At which pressure does the lattice parameter c of HfPbSO2 (P4/mmm) come to 5.053 Å, within 0.009 Å? We settle this by calculations with LDA in VASP. Calculations are available only at the following settings: 0, 3, 6, 9 and 12 GPa.

The search opens with a run at 9 GPa, which gives 4.905 Å. The value so far is too low. Since pressure usually shortens the lattice parameters, the next setting to try is 3 GPa, which gives 4.998 Å. A linear estimate from the last two points puts the target near -0.5 GPa, so we run at 0 GPa, the closest setting, and obtain 5.054 Å. With 5.054 Å at 0 GPa, the target of 5.053 Å is met, and the search ends after three runs.